At which pressure does the volume per atom of Si5Ge6Pb (P3m1) reach 23.63 Å³, within 0.04 Å³? I answer this with BEEF-vdW calculations in VASP. Runs are available at 0, 0.5, 1 and 1.5 GPa and at no other settings.

My first run is at 0 GPa. It gives 23.73 Å³. Result so far: too high. It is known that pressure lowers the volume per atom, which points to 0.5 GPa. That run gives 23.54 Å³. I found no setting that works. The target of 23.63 Å³ lies between the results for 0 GPa and 0.5 GPa, which are neighbours in the list, yet both miss the tolerance. Closest: 0.5 GPa, with 23.54 Å³. Linear interpolation puts the target near 0.26 GPa.